**Screening crystals of three elements by effective hole mass**

Target: an effective hole mass of 1.784 mₑ, within 0.060 mₑ, among 9 crystals of three elements. Candidates were calculated one by one with WC in FLEUR MaX-R8.1. Before the calculations, the structures were relaxed using PBE.

For each candidate, the minimum direct gap from earlier calculations is as follows:

<table>
<tr><th>candidate</th><th>minimum direct gap (eV)</th></tr>
<tr><td>K2NaCl3 (I4/mmm)</td><td>4.8</td></tr>
<tr><td>ZrCoP (half-Heusler)</td><td>2.0</td></tr>
<tr><td>Al2GaAs3 (P3m1)</td><td>0.8</td></tr>
<tr><td>Mg3SO2 (P-3m1)</td><td>0.4</td></tr>
<tr><td>ZnSiN2 (P3m1)</td><td>0.6</td></tr>
<tr><td>ScInO3 (R3c)</td><td>2.7</td></tr>
<tr><td>Tl3Br2Cl (P-6m2)</td><td>2.0</td></tr>
<tr><td>GaInO3 (P6_3/mmc)</td><td>1.4</td></tr>
<tr><td>AlIn3O6 (R3)</td><td>1.6</td></tr>
</table>

For crystals of three elements, earlier results show that a larger minimum direct gap mostly goes with a larger effective hole mass. The choice of candidate follows this.

1. The search starts with Mg3SO2, giving 0.483 mₑ.
2. Below the target, hence a larger minimum direct gap: Tl3Br2Cl, with 2.0 eV, gives 0.421 mₑ.
3. With Tl3Br2Cl the result drifted away from the target, against expectation from the minimum direct gap. So the minimum direct gap is not all that counts, and we went on. Since the value falls short, we chose K2NaCl3, with a larger minimum direct gap of 4.8 eV, and obtained 1.926 mₑ.
4. The value is too high, so the next candidate, ScInO3, has a smaller minimum direct gap (2.7 eV). It yields 1.745 mₑ.

This crystal matches the target of 1.784 mₑ, and the search stops.